The task is to find which of 13 films with (100) faces has a minimum direct gap of 3.3 eV, within 0.1 eV. Single-candidate runs with r2SCAN in the unnamed plane-wave code are used. The mean nearest-neighbour distance of each candidate, known from earlier calculations, is listed below.

| candidate | crystal structure | film | mean nearest-neighbour distance (Å) |
|---|---|---|---|
| Ba2ZrO4(100) | I4/mmm | 8.3 Å | 2.2245 |
| SrAlGaSe4(100) | P4/nbm | 7.7 Å | 2.5103 |
| AlGa2In3P6(100) | C2 | 12.0 Å | 2.3995 |
| Zn4CdTe4Se(100) | Imm2 | 8.6 Å | 2.5495 |
| GaInAg2Se4(100) | I-4 | 15.0 Å | 2.4684 |
| Cd3Hg2SeS4(100) | I-4m2 | 8.3 Å | 2.5003 |
| ZrGeO4(100) | C2/m | 11.2 Å | 1.8533 |
| Mg2ZnCd2S5(100) | Imm2 | 6.0 Å | 2.3949 |
| SrCaTi2O6(100) | I-42m | 5.5 Å | 1.9482 |
| TiO2(100) | Pbcn | 9.1 Å | 1.8377 |
| HfGeO4(100) | Cmmm | 6.6 Å | 1.8768 |
| AlGaO3(100) | C2/m | 11.9 Å | 1.8021 |
| LaTaO4(100) | I-4m2 | 8.0 Å | 1.9936 |

In earlier results for films with (100) faces, mean nearest-neighbour distance and minimum direct gap mostly move in opposite directions, with a larger mean nearest-neighbour distance corresponding to a smaller minimum direct gap. Candidates are chosen accordingly.

Run 1: SrAlGaSe4(100), minimum direct gap 2.9 eV. The result is too low. AlGa2In3P6(100), with a smaller mean nearest-neighbour distance of 2.3995 Å, follows and gives 1.6 eV. Contrary to the rule, AlGa2In3P6(100) lies further from the target than the previous candidate, so the mean nearest-neighbour distance does not determine the result alone. Since the result falls short of the target, the search turns to LaTaO4(100), whose mean nearest-neighbour distance is smaller, at 1.9936 Å. Its result is 4.5 eV. A straight line through the last two results puts the target at a mean nearest-neighbour distance of about 2.1616 Å. Of the remaining candidates, Ba2ZrO4(100) comes nearest (2.2245 Å). It gives 3.3 eV. This crystal satisfies the tolerance for the target value 3.3 eV, which ends the search after four runs.